# Solving for biaxial strain in the (001) plane: the volume per atom of Ta2WMo2 (Fmmm)

At which biaxial strain in the (001) plane does the volume per atom of Ta2WMo2 (Fmmm) reach 16.75 Å³, within 0.04 Å³? rSCAN calculations in VASP answer this. Runs are possible at -1.5, 0, +1.5 and +3 %, and at no other setting.

The search begins at +3 %, which gives 17.00 Å³. We know that stretching a crystal usually gives it more volume. With the current value too high, this points to +1.5 %, which yields 16.76 Å³. With this run the target 16.75 Å³ is met within the tolerance. The search is complete after two runs.